Choosing the biaxial strain in the (110) plane that gives BaMnAu2 (P4/mmm) its target density

Which biaxial strain in the (110) plane gives BaMnAu2 (P4/mmm) a density of 10.98 g/cm³, within 0.01 g/cm³? Runs with PBEsol in GPAW settle this. We may carry out runs at -1, -0.5, 0, +0.5 and +1 % and at no intermediate or additional settings.

The first run, at 0 %, gives 11.05 g/cm³.

At present the value is too high. It is known that stretching a crystal usually lowers its density, so the search moves to +0.5 %. This gives 10.98 g/cm³.

This is within the tolerance of the target, so the search ends here.